### Screening single layers for a given work function

The aim is to find, among 11 single layers, one with a work function of 4.5 eV, within 0.1 eV. Candidates are calculated one after the other with PBE+D3(BJ) in GPAW. Earlier calculations give the mean nearest-neighbour distance of each candidate:

| candidate | mean nearest-neighbour distance (Å) |
|---|---|
| NbMoS4 | 2.4218 |
| TaSeS | 2.5142 |
| ZrSnTe4 | 2.9041 |
| In2BiSb | 2.9794 |
| ZrHfNbS6 | 2.5058 |
| TaNbO4 | 2.0255 |
| MoTe2 | 2.7136 |
| Zr3TaTe8 | 2.8499 |
| Cu3Bi2 | 2.5463 |
| ZrTe2 | 2.8921 |
| TaSnS4 | 2.4935 |

The choice of the next candidate follows a trend from earlier results for single layers: where the mean nearest-neighbour distance is larger, the work function is mostly smaller.

The search starts with NbMoS4, which gives 6.0 eV. Since the value is above the target, the search moves to a larger mean nearest-neighbour distance. In2BiSb, at 2.9794 Å, yields 4.4 eV. This crystal is the one sought, and the search stops after two runs.